**A crystal with a set minimum direct gap, sought among crystals that contain lead**

We look among 13 crystals that contain lead for one with a minimum direct gap of 3.275 eV, within 0.070 eV. The candidates are calculated one after the other with rSCAN, using GPAW. The calculations use structures that had previously been relaxed with PBEsol. The mean atomic mass is already known for every candidate and is listed in the table below.

```
candidate      structure  mean atomic mass (u)
Cs2Pb2Br3Cl3        Pmmm                   103
CsNaPb2Br6        P4/mmm                   105
PbF2          P2_12_12_1                    82
HfTiPb2O6          Fm-3m                    74
WSn3Pb3O12            R3                    71
SrZrTiPbO6          Pmm2                    53
ZrHfPb2O6          Fm-3m                    78
ZrTiPb2O6           P4mm                    65
Cs2CdPbCl6        P4/mmm                    80
CsNaPb2I6         P4/mmm                   133
PbTiO3              Amm2                    61
ZrTiPb2O6         P4/mmm                    65
Na2SnPbI6         P4/mmm                   113
```

Since earlier results for crystals that contain lead show the minimum direct gap mostly to be smaller when the mean atomic mass is higher, the candidates are chosen with this in mind.

1. Starting with HfTiPb2O6, we obtain a minimum direct gap of 2.919 eV.
2. That is too low, so the next candidate is a crystal with a lower mean atomic mass: ZrTiPb2O6 (P4/mmm), whose mean atomic mass is 65 u. It gives 2.686 eV.
3. The result for ZrTiPb2O6 (P4/mmm) runs against the expected tendency and moves away from the target. Other things besides mean atomic mass must play a part, so the search continues. As the result lies below the target, the next choice is SrZrTiPbO6, with a lower mean atomic mass of 53 u. It gives 3.297 eV.

This crystal meets the requirement, and the search is complete.